At which strain along [010] under uniaxial stress does the effective hole mass of Sc2In2P3F3 (C2) come to 1.203 mₑ, to within 0.007 mₑ? Calculations with PBEsol in GPAW 26.7.0 are used to find out. Only the settings -1.5, 0, +1.5 and +3 % can be run.

A first calculation at 0 % yields 1.244 mₑ. The value is too high, and the direction of change is not yet known, so a second run is made at −1.5 %, giving 1.330 mₑ. Reversing the direction, a run at +1.5 % gives 1.199 mₑ. The result is within the tolerance, so no further runs are needed. Total: three runs.

The following table lists all runs in chronological order.

```
strain (%)  hole mass (mₑ)
0                    1.244
−1.5                 1.330
1.5                  1.199
```